The aim was to find which of 10 films that contain titanium had a surface energy of 0.440 J/m², within 0.080 J/m². The surface energy was calculated for one candidate at a time with r2SCAN+D3(BJ)-ATM in the unnamed plane-wave code.

Earlier calculations had already given the mean nearest-neighbour distance of every candidate. These values are listed below.

```
candidate       crystal structure    film  mean nearest-neighbour distance (Å)
TiO2(101)                I4_1/amd   7.0 Å                                1.849
TiGe2(100)                   Fddd   6.2 Å                                2.534
ZrTiC2(110)                P4/mmm  20.5 Å                                2.221
HfTiN2(001)                  Pmmn  15.8 Å                                2.164
Ti2CN(11-20)                 R-3m   4.5 Å                                2.079
SrTiO3(100)                I4/mcm   5.6 Å                                1.959
Li2TiF6(001)             P4_2/mnm  13.6 Å                                1.885
TiIrO4(100)                  Cmmm   9.5 Å                                1.917
Ti4O5(100)                   I4/m  13.3 Å                                1.997
Sr2ZrTiO6(100)               I4/m   5.6 Å                                2.009
```

The choice was guided by earlier results for films that contain titanium, in which a larger mean nearest-neighbour distance mostly went with a higher surface energy.

HfTiN2(001) came first and gave a surface energy of 2.776 J/m². Being too high, the result pointed to a smaller mean nearest-neighbour distance. Li2TiF6(001) (1.885 Å) was calculated next and gave 0.405 J/m². This was the crystal that was sought, and the search stopped after two runs.